We want to find the shear strain between [001] and [100] that brings the mean nearest-neighbour distance of Cu3Pd (P4/mmm) to 2.4885 Å, within 0.0030 Å. The mean nearest-neighbour distance is calculated with MEAM, using LAMMPS. The available settings are limited to 0, +1.8, +3.6 and +5.4 %, and no runs are possible between or beyond them.

The first run, at 0 %, gives 2.5545 Å. The starting setting sat at the edge of what is available, and the value it produced is too high. That leaves only settings on one side. Running +3.6 % next gives 2.5127 Å. The straight line through the last two points crosses the target at about +5.7 %. Running at +5.4 %, the closest available setting, gives 2.4902 Å. That result is close enough to 2.4885 Å, and the search stops.

All of the runs described above appear in the table below, listed in order of execution.

<table>
<tr><th>strain (%)</th><th>mean nearest-neighbour distance (Å)</th></tr>
<tr><td>0</td><td>2.5545</td></tr>
<tr><td>3.6</td><td>2.5127</td></tr>
<tr><td>5.4</td><td>2.4902</td></tr>
</table>